Among 11 crystals that contain oxygen, we look for a density of 4.2 g/cm³, allowing a tolerance of 0.1 g/cm³. The density is computed with rigid-ion Morse in LAMMPS, one candidate at a time. As a guide, the known values of the mean atomic mass are listed below for each candidate.

| candidate | mean atomic mass (u) |
|---|---|
| ZrGe2SnO8 (C222) | 40.3 |
| Sc3Zn2AlO8 (R-3m) | 30.0 |
| ZrSiGe2O8 (P-1) | 32.7 |
| Mg3NiSi2O8 (Pmc2_1) | 22.6 |
| Ti3SiO8 (R-3) | 25.0 |
| TiSiSn2O8 (P-1) | 36.8 |
| MgTiO3 (R3m) | 24.0 |
| CaMgCr4O8 (F-43m) | 28.6 |
| Sr7CaZr8O24 (Pm-3m) | 44.2 |
| CrFe3O6 (R3) | 31.6 |
| MgZn3O4 (Imm2) | 35.6 |

Earlier results for crystals that contain oxygen show a tendency for the density to be higher when the mean atomic mass is higher. This is used to guide the selection.

We start with MgZn3O4, which gives 5.4 g/cm³. The result lies above the target. Moving to a lower mean atomic mass, we calculate MgTiO3 (mean atomic mass 24.0 u) and find 3.5 g/cm³. A straight line through the last two results puts the target at a mean atomic mass of about 28.3 u. Of the crystals left, CaMgCr4O8 comes nearest, with 28.6 u, and gives 4.2 g/cm³. The search thus ends with this crystal, which meets the target within the tolerance.